The target is a minimum direct gap of 0.92 eV, within 0.10 eV, and the candidates are 11 films with (100) faces. Calculations with r2SCAN in the unnamed plane-wave code are run for one of them at a time. The following table lists the mean nearest-neighbour distance for each candidate, taken from earlier calculations.

\begin{tabular}{lrrr}
\hline
candidate & crystal structure & film & mean nearest-neighbour distance (Å) \\
\hline
Ga3As2P(100) & I-4m2 & 8.0 Å & 2.385 \\
HfO2(100) & P2\_1/c & 5.0 Å & 1.989 \\
LiGeBO4(100) & I-4 & 4.5 Å & 1.563 \\
ZrO2(100) & P2\_1/c & 5.1 Å & 2.006 \\
Zn2CdTe3(100) & I-4m2 & 11.0 Å & 2.652 \\
ZnCd2Se2S(100) & I-4m2 & 10.5 Å & 2.474 \\
Sr2MgSb2(100) & Cmc2\_1 & 4.7 Å & 2.951 \\
In3SbAsP(100) & Imm2 & 8.7 Å & 2.621 \\
MgSn2Pb2Se5(100) & Imm2 & 8.3 Å & 2.718 \\
Zn5TeSe2S2(100) & Imm2 & 4.0 Å & 2.328 \\
ScZrTaO6(100) & P4\_2nm & 4.8 Å & 1.915 \\
\hline
\end{tabular}

Earlier results for films with (100) faces show that those with a larger mean nearest-neighbour distance mostly have a smaller minimum direct gap, and this guides the choice.

The first candidate is Ga3As2P(100), and its minimum direct gap comes out as 1.68 eV. The result exceeds the target. Next comes In3SbAsP(100), with a larger mean nearest-neighbour distance of 2.621 Å, and it gives 0.91 eV. That matches the target of 0.92 eV, so this crystal is the one sought.